**Screening crystals of three elements for a target density**

The aim is to find, among 9 crystals of three elements, a crystal whose density is within 0.20 g/cm³ of 11.26 g/cm³. Each candidate is calculated in turn with PBEsol in VASP. Known values of mean atomic mass for the candidates are given below.

```
candidate  structure  mean atomic mass (u)
Co3PdSi8        Pmmm                 42.32
In2BSb3        I-4m2                100.95
PrNi2Si3      P6/mmm                 57.09
ZrTi3O8           P1                 30.23
YPt3B          Pm-3m                136.99
Zr2HfSe6       P-3m1                 92.75
ScRh3C         Pm-3m                 73.14
InAg6Sn       P4/mmm                110.09
NdAuPb         P-3m1                182.80
```

Since earlier results for crystals of three elements show that a higher mean atomic mass mostly goes with a higher density, the choice follows this trend.

The first candidate, ScRh3C, gives 9.17 g/cm³.

This is too low, so a crystal with a higher mean atomic mass follows: In2BSb3 (100.95 u), which gives 5.90 g/cm³.

Contrary to the rule of thumb, the result moved away from the target with In2BSb3. Factors other than the mean atomic mass play a role, and we go on. Since the result is too low, we turn to a higher mean atomic mass and take NdAuPb (182.80 u). It gives 11.34 g/cm³.

The search therefore ends here, with this crystal as the one sought.